### Selecting from crystals of space group P4/mmm that contain hydrogen by formation energy

Among 9 crystals of space group P4/mmm that contain hydrogen, we look for one whose formation energy equals -0.644 eV/atom to within 0.030 eV/atom. The formation energy is calculated with r2SCAN+D3(BJ) in VASP, one candidate after another. From earlier calculations we already know the mean nearest-neighbour distance of each candidate, as listed in the following table.

```
candidate,mean nearest-neighbour distance (Å)
Na2CaH2Cl2,2.515
K2SrH2Br2,2.822
Rb2CaH2Cl2,2.677
K2CaH2Br2,2.693
CaAg2H2Cl2,2.324
SrCaH4,2.403
Cs2CaH2Cl2,2.755
K2ZnH2Br2,2.459
K2CdH2Br2,2.583
```

For crystals of space group P4/mmm that contain hydrogen, earlier results suggest that the mean nearest-neighbour distance and the formation energy tend to move in opposite directions: a larger mean nearest-neighbour distance mostly comes with a lower formation energy. This helps us choose among the candidates.

1. Beginning with K2CaH2Br2, we find a formation energy of -1.391 eV/atom.
2. As the last result is too low, we pick CaAg2H2Cl2, whose mean nearest-neighbour distance of 2.324 Å is smaller, and find -0.459 eV/atom.
3. A linear estimate from the last two results places the target near a mean nearest-neighbour distance of 2.397 Å. Among those left, SrCaH4 comes closest with 2.403 Å, and the calculation gives -0.653 eV/atom.

The result lies close enough to the target of -0.644 eV/atom, and this crystal is therefore the one sought.